The aim is the strain along [001] under uniaxial stress at which the c-axis product of resistivity and mean free path of Ga2Au (antifluorite) comes to 9.72 ×10⁻¹⁶ Ω m², within 0.09 ×10⁻¹⁶ Ω m². The runs use PBEsol in GPAW. No setting other than -2.4, -1.2, +1.2 and +2.4 % can be run.

The search starts at +2.4 %, which gives 9.46 ×10⁻¹⁶ Ω m². The opening run, at an extreme setting, gave too low a value. That leaves settings on a single side. Next is -1.2 %, with a result of 10.39 ×10⁻¹⁶ Ω m². Drawing a straight line through the last two points puts the target near +1.4 %. At +1.2 %, the nearest available setting, the value is 9.73 ×10⁻¹⁶ Ω m². This matches the target within the tolerance. The search ends here, after three runs.